Search over biaxial strain in the (0001) plane for the wanted volume per atom of HfAl2 (P6_3/mmc)

This part of the work searches over biaxial strain in the (0001) plane for HfAl2 (P6_3/mmc) until its volume per atom matches 17.79 Å³ to within 0.04 Å³, using PBE calculations in GPAW. Only -1.6, -0.8, 0, +0.8 and +1.6 % are open to us as settings for the runs.

We started at 0 % and got 17.38 Å³.

Our current value is too low, and stretching a crystal usually gives it more volume. That tells us which side to search, so the next setting was +1.6 %, giving 17.78 Å³. This meets the target of 17.79 Å³ within the tolerance, and the search is finished.